The question is which of 9 crystals that contain titanium has a formation energy of −0.8967 eV/atom, within 0.0500 eV/atom. The formation energy is calculated for one candidate at a time with WC in GPAW.

For each candidate, the volume per atom is known from previous calculations and is shown below.

```
candidate,structure,volume per atom (Å³)
TiCu4Pt,F-43m,12.7
ZrTi2C3,P-3m1,10.9
Zr2TiAl,P4/mmm,19.3
TiMo,Cmmm,15.5
TiNb,CsCl type,16.8
TiCuMo,half-Heusler,17.3
SrTiO3,cubic perovskite,11.9
TiCu4Ir,F-43m,12.4
TiB2,P6/mmm,8.4
```

Earlier results for crystals that contain titanium show that those with a larger volume per atom mostly have a higher formation energy, which helps guide the choice of the next candidate. The first candidate is TiB2, and its formation energy comes out at −1.1035 eV/atom. As the result lies below the target, the search continues with ZrTi2C3, where the volume per atom is larger at 10.9 Å³, and obtains −0.8745 eV/atom. This is the crystal we were looking for, so the search stops here.